I search for the strain along [010] under uniaxial stress that brings the transverse strain of Na3Cr3GeO8 (P2/m) to -0.22 % ± 0.04 %, calculating with PBEsol in VASP 6.6.1. Available settings: -2, -1, +1 and +2 %. Calculations at other settings are not possible.

The first run, at -2 %, gives 0.45 %. The value so far is too high. Since a crystal that is stretched in one direction usually shrinks across it, I moved to -1 %, which gives 0.22 %. Drawing a straight line through the last two results puts the target near +0.9 %. At +1 %, the nearest setting, I obtain -0.21 %. That is within the tolerance, so the search ends here.